### Matching a target maximum zone-centre phonon frequency without LO shift among crystals that contain titanium

To identify which of 11 crystals that contain titanium has a maximum zone-centre phonon frequency without LO shift of 228.64 cm⁻¹ within 20.00 cm⁻¹, we calculate the candidates one at a time with PBEsol in VASP 6.6.1.

The table below lists the volume per atom of each candidate from earlier calculations.

| candidate | volume per atom (Å³) |
|---|---|
| Sr2TiGeO6 (Fm-3m) | 11.400 |
| TiW (Cmmm) | 15.636 |
| TiAl3 (I4/mmm) | 15.571 |
| Sr2ZrTiO6 (P4/mmm) | 12.978 |
| ZrTi2O6 (P-3m1) | 9.712 |
| Ti2Sn (P6_3/mmc) | 17.679 |
| Ti3Pt (Pm-3n) | 15.408 |
| La2MgTiO6 (R-3) | 11.954 |
| BaTi2PbO6 (Pmm2) | 12.655 |
| TiWN2 (P-6m2) | 9.651 |
| ZrHfTi2S8 (C222) | 20.905 |

Among crystals that contain titanium, a larger volume per atom mostly goes with a lower maximum zone-centre phonon frequency without LO shift in earlier results. We use this trend to choose the next candidate.

The search begins with TiWN2, which yields 626.56 cm⁻¹. To bring the value down, we select TiW, whose volume per atom of 15.636 Å³ is larger, and obtain 240.65 cm⁻¹. This crystal meets the requirement, and no further candidates need checking.